For GeSn4Te4S (R3m), the biaxial strain in the (11-20) plane required to bring the density to 5.68 g/cm³, within 0.01 g/cm³, was established by a series of PET-OMat-S calculations with UPET. The available settings are restricted to 0, +1, +2 and +3 %.

The first calculation, performed at 0 %, yielded 5.89 g/cm³. The value obtained so far was too high. Since stretching a crystal usually lowers its density, the search moved to +1 %, which gave 5.83 g/cm³. A linear estimate based on the last two results places the target near +3.5 %. The closest available setting is +3 %, at which 5.68 g/cm³ was obtained. This result agrees with the target within the tolerance, so that no further runs were required.